Sought here is a crystal among 15 crystals of space group P-6m2 with a Debye temperature of 551.2 K, within 10.0 K. Values come from MACE-MPA-0 in MACE 0.3.16, one candidate at a time. From earlier calculations, each candidate has a known volume per atom:

```
candidate  volume per atom (Å³)
IrRu7                    13.926
YMn6Ge5Sn                15.255
La2InBiO6                17.089
Y4P2S3                   25.000
InAgSn2                  27.068
CoIrRu2                  13.406
Lu2Se2S                  28.492
Y5GaN6                   16.488
Co5Pd3                   12.791
NiAgIr6                  14.364
Nb2MoCN2                 10.865
Ti3Fe3Sn2                16.198
TiNbAlC                  14.356
TiNbCo6                  12.069
In2CuGeO6                12.115
```

The choice is guided by earlier results for crystals of space group P-6m2: where the volume per atom is larger, the Debye temperature is mostly lower.

Starting with Ti3Fe3Sn2 gives 248.9 K.

Too low. Turning to a smaller volume per atom, the next candidate is TiNbCo6 (12.069 Å³), which gives 441.8 K.

Below target, so the search moves to a smaller volume per atom: Nb2MoCN2 at 10.865 Å³ gives 543.1 K.

With a result matching 551.2 K, this crystal is the one looked for. It took three runs.